### Screening of crystals of three elements for a given minimum direct gap

This search aims to identify, among 11 crystals of three elements, one whose minimum direct gap equals 4.864 eV within 0.100 eV. The minimum direct gap of each candidate is computed individually with r2SCAN in GPAW.

The following table gives, for each candidate, the formation energy taken from earlier calculations.

```json
[
  {"candidate": "ZnTeO4 (P2/c)", "formation energy (eV/atom)": -1.3122},
  {"candidate": "Li6BiSb (R-3m)", "formation energy (eV/atom)": -0.6722},
  {"candidate": "Zr3Hf2O10 (C2/m)", "formation energy (eV/atom)": -3.7145},
  {"candidate": "ScInN2 (C2/m)", "formation energy (eV/atom)": -1.0104},
  {"candidate": "YNbO4 (Cmmm)", "formation energy (eV/atom)": -3.3146},
  {"candidate": "RbICl2 (R-3m)", "formation energy (eV/atom)": -1.3101},
  {"candidate": "Ca4CBr4 (I4/mmm)", "formation energy (eV/atom)": -1.5507},
  {"candidate": "BaMoS4 (I4_1/a)", "formation energy (eV/atom)": -1.2197},
  {"candidate": "YAlO3 (Imma)", "formation energy (eV/atom)": -3.6032},
  {"candidate": "Be5HgTe6 (Cm)", "formation energy (eV/atom)": -0.4035},
  {"candidate": "InBP2 (P-4m2)", "formation energy (eV/atom)": -0.0295}
]
```

Among crystals of three elements, earlier results indicate that a higher formation energy mostly goes with a smaller minimum direct gap. The search uses this as a guide.

The first candidate is ZnTeO4, with a calculated minimum direct gap of 1.863 eV. To bring the result up, a candidate with a lower formation energy is needed. The next calculation is for YAlO3, with a formation energy of -3.6032 eV/atom, and gives 4.931 eV. This crystal is therefore the one sought, and the search ends here.